For MoS2 (P6_3/mmc), the biaxial strain in the (11-20) plane is to be found at which the band gap comes to 0.801 eV, with a tolerance of 0.009 eV. The runs are done with LDA in CP2K 2026.2. Runs can be performed at the following settings only: -1, 0, +1 and +2 %.

The first run is made at 0 %, and 0.696 eV is obtained.

This is too low, and with one run it is not yet known which way to go. A second run is made at +2 %, giving 0.804 eV.

The target of 0.801 eV is reached within the tolerance. No further settings were tried.

An exact 0.801 eV would be expected at about +1.94 %, as interpolated between the runs.